We look for a crystal with an ionisation energy of 4.93 eV within 0.10 eV among 12 films that contain aluminium. Each candidate gets its own PBE calculation in SIESTA 5.4.2. From earlier calculations we already know the band gap of every candidate. The table collects these values.

| candidate | crystal structure | film | band gap (eV) |
|---|---|---|---|
| AlGaIn3Sb3N2(010) | Cm | 8.0 Å | 0.4 |
| Al4N3F3(100) | C2 | 4.1 Å | 0.3 |
| AlInAsP(11-20) | R3m | 4.1 Å | 2.0 |
| Y2ScAlN4(11-20) | R3m | 8.2 Å | 0.6 |
| AlN(11-20) | wurtzite | 7.8 Å | 2.8 |
| Al2InN3(11-20) | P3m1 | 6.5 Å | 1.3 |
| SrAl2Si2(11-20) | P-3m1 | 8.4 Å | 0.5 |
| Li3Al3Cl2F10(110) | – | 9 Å, Cl at the surface | 5.2 |
| InAlN2(010) | Pmc2_1 | 17.4 Å | 1.0 |
| Al5GaN6(10-10) | P31m | 4.7 Å | 1.9 |
| TaAlO4(001) | C2/m | 12.4 Å | 3.8 |
| AlInSe3(10-10) | R32 | 7.8 Å | 1.0 |

For films that contain aluminium, earlier results link a larger band gap mostly to a higher ionisation energy. We pick candidates with this in mind. A first calculation for AlN(11-20) yields 5.62 eV. Since the value is too high, we choose AlInAsP(11-20), with a smaller band gap of 2.0 eV, and obtain 5.49 eV. That is too high, so we take a crystal with a smaller band gap: InAlN2(010), with 1.0 eV. It gives 4.90 eV. This meets the target 4.93 eV, so this crystal is the one we look for. The search ends after three runs.